# Finding the biaxial strain in the (0001) plane that sets the basal-plane lattice thermal conductivity at 300 K of BP (wurtzite)

This search looks for the biaxial strain in the (0001) plane at which the basal-plane lattice thermal conductivity at 300 K of BP (wurtzite) comes to 358.8 W/(m K), within 7.0 W/(m K). Each run uses PET-OMAD-S in UPET. Only the values -1, 0, +1 and +2 % can be sampled in the calculations.

The search begins at +1 %, which gives 417.5 W/(m K).

This is too high. One run does not show which way to go, so a second run is made at 0 %. It gives 466.6 W/(m K).

A straight line through the last two runs reaches the target at about +2.2 %. The nearest available setting is +2 %, which gives 363.4 W/(m K).

This meets the target of 358.8 W/(m K) within the tolerance. The search ends.